Target: a minimum direct gap of 0.65 eV within 0.07 eV, among 15 crystals that contain zinc. Each candidate is calculated in turn with PBEsol in VASP 6.6.1.

Earlier calculations give the volume per atom of each candidate:

| candidate | volume per atom (Å³) |
|---|---|
| ZnHg2Te3 (C2) | 28.49 |
| Zn5Te4Se (Imm2) | 26.77 |
| ZnIn2Se4 (I-4) | 26.51 |
| Zn4Te2SeS (P-42m) | 24.23 |
| MgZn3Se2S2 (Cm) | 21.61 |
| ZnAg2HgAs2S6 (P1) | 20.86 |
| K6ZnCdH10 (I-42m) | 17.51 |
| ZnCd2HgTe4 (P-4m2) | 32.68 |
| LaZnAgAs2 (P3m1) | 22.00 |
| ZnIn2Te4 (I-4) | 32.76 |
| ZnGa2S4 (spinel) | 18.35 |
| Mg3ZnSe2S2 (P3m1) | 23.38 |
| Zn2Ge2N3Cl3 (R3) | 14.48 |
| MgZn2Cd3Te6 (P3m1) | 31.98 |
| MgZn3SeS3 (R3m) | 20.82 |

For crystals that contain zinc, earlier results link a larger volume per atom mostly to a smaller minimum direct gap. The choice of candidates follows this.

Zn4Te2SeS first. Its minimum direct gap comes out as 0.90 eV. Above the target, so a larger volume per atom is tried next. ZnIn2Se4, at 26.51 Å³, gives 0.92 eV. For ZnIn2Se4 the value went the wrong way, so volume per atom is not the only factor. Continuing. As the last result is too high, ZnHg2Te3, with a larger volume per atom (28.49 Å³), was calculated next and gave 0.69 eV. Match found after three runs: this crystal meets 0.65 eV within tolerance.